## Selecting from crystals of space group I-4 a crystal with a required band gap

The target is a band gap of 1.126 eV, within 0.200 eV, among 14 crystals of space group I-4. Calculations with HSEsol in VASP were done for one candidate at a time. The geometries come from an earlier relaxation with PBE.

The table below gives the mean atomic mass of every candidate, which was known beforehand.

| candidate | mean atomic mass (u) |
|---|---|
| SiCO4 | 17.35 |
| Cu2HgSiSe4 | 83.96 |
| SnO2 | 50.24 |
| AlGaAg2S4 | 55.09 |
| ZnAl2Se4 | 62.18 |
| AgMo2BiO8 | 53.06 |
| In2CdSe4 | 93.99 |
| SrHfTiPbO6 | 61.72 |
| K2CdSiSe4 | 66.82 |
| SnSiO4 | 35.13 |
| VBi2AsO8 | 55.98 |
| Cr2AgBiO8 | 45.74 |
| AlPO4 | 20.33 |
| VBi2SbO8 | 59.89 |

The choice of candidates was guided by earlier results for crystals of space group I-4, in which a higher mean atomic mass is mostly accompanied by a smaller band gap.

1. The search started with ZnAl2Se4, giving a band gap of 3.048 eV.
2. Since the result is too high, I moved to Cu2HgSiSe4, whose mean atomic mass is higher at 83.96 u, and this gives 0.996 eV.

The result is within the tolerance of the target, which means this is the crystal being looked for. The search took two runs.